## Screening crystals of space group F-43m by effective electron mass

Target: an effective electron mass of 0.15 mₑ, within 0.02 mₑ. The candidates are 11 crystals of space group F-43m. We run r2SCAN calculations in GPAW 26.7.0, one crystal after another. Structure relaxation was done separately, with PBEsol.

The table below shows the minimum direct gap for each candidate. These values come from earlier calculations.

\begin{tabular}{lr}
\hline
candidate & minimum direct gap (eV) \\
\hline
ZnTeO4 & 2.5 \\
KCaZrBiO6 & 2.3 \\
BaSrZrTiO6 & 2.9 \\
Li5BiO & 0.6 \\
KCaHfNbO6 & 3.0 \\
Li5SbO & 1.3 \\
BaSrHfTiO6 & 3.0 \\
KCaZrTaO6 & 3.3 \\
Li5PO & 1.2 \\
MgFePbH6 & 1.2 \\
Li5AsO & 0.9 \\
\hline
\end{tabular}

We pick candidates using earlier results for crystals of space group F-43m. In that group, minimum direct gaps and effective electron masses mostly rise together. We start with KCaZrBiO6. The result is 0.35 mₑ. This is too high. So we pick a crystal with a smaller minimum direct gap: Li5SbO, at 1.3 eV. It gives 0.19 mₑ. The result is above the target. The next candidate should have a smaller minimum direct gap. We take Li5PO, whose minimum direct gap is 1.2 eV, and get 0.21 mₑ. Against expectation, Li5PO lands further from the target. Other factors besides the minimum direct gap play a role. Since the value is too high, we look for a smaller minimum direct gap. Li5AsO has 0.9 eV. It gives 0.15 mₑ. This is the crystal the search was after. It took four runs to find it.